For YGa2 (P6/mmm), the share of Ga replaced by Sn required to bring the lattice parameter a to 4.281 Å, within 0.006 Å, was established by a series of PBE calculations with GPAW. The available settings are restricted to 0, 6.25, 12.5 and 25 %.

The search was started at 0 %, where 4.235 Å was found.
The first run was performed at an end of the range of settings and fell short of the target. The remaining candidates therefore lay on one side only, and the calculation was repeated with 12.5 %, giving 4.293 Å.
The target lies between the results at 0 % and 12.5 %, so 6.25 % was chosen next. It gave 4.263 Å.
No setting was found that meets the tolerance. The results for 6.25 % and 12.5 %, two neighbouring settings, lie on either side of 4.281 Å. With 4.293 Å, 12.5 % comes closest. Interpolating linearly between the two results gives an estimate of about 10.0 %.

All runs described above are listed in the following table in the order in which they were performed.

```
share replaced (%)	a (Å)
0	4.235
12.5	4.293
6.25	4.263
```